# Screening crystals that contain indium by effective electron mass

Which of 9 crystals that contain indium has an effective electron mass of 0.08 mₑ, within 0.01 mₑ? We calculate the effective electron mass one candidate at a time with r2SCAN in the unnamed plane-wave code.

Earlier calculations provide the band gap of each candidate, listed below.

```
candidate,band gap (eV)
YAlIn2O6 (R3),3.2
AlGaIn2Se3S3 (P1),0.7
ScZn3InO6 (R3m),1.8
ZnIn2SnO6 (R3),1.9
Ga4In3P7 (R3m),1.2
YSc2Ga2InN6 (Cm),1.8
GaIn2Ag3S6 (C2/m),1.4
ScGa2InO6 (P-3m1),2.8
Al2Ga3InN6 (Cm),2.3
```

For crystals that contain indium, earlier results show that the effective electron mass mostly rises with the band gap, with a larger band gap giving a larger effective electron mass. This steers the search.

The first candidate is ScZn3InO6, and its effective electron mass comes out at 0.26 mₑ.

The result is too high, so we move to a crystal with a smaller band gap: AlGaIn2Se3S3, with 0.7 eV. It gives 0.08 mₑ.

This crystal is the one the search looks for, so it ends here.